# Band gap of CdS (zinc blende) as a function of pressure

Task: find the pressure that brings the band gap of CdS (zinc blende) to 1.099 eV (tolerance 0.009 eV). Method: PBEsol, program: Quantum ESPRESSO. Admissible settings: 0, 2, 4 and 6 GPa. No intermediate values can be computed.

A first calculation at 0 GPa returns 0.971 eV.

The first run lies at a limit of the range, and its result is too low. Only one direction is left. The run at 2 GPa gives 1.031 eV.

From the last two runs, a straight line puts the target near 4.3 GPa. Taking the closest setting, 4 GPa, gives 1.081 eV.

Not yet far enough. Continuing to 6 GPa yields 1.125 eV.

No setting meets the tolerance. The target 1.099 eV lies between the results for 4 GPa and 6 GPa, which are neighbours, but neither result is close enough. The closest is 4 GPa, with 1.081 eV. A straight line between the two results reaches the target at about 4.8 GPa.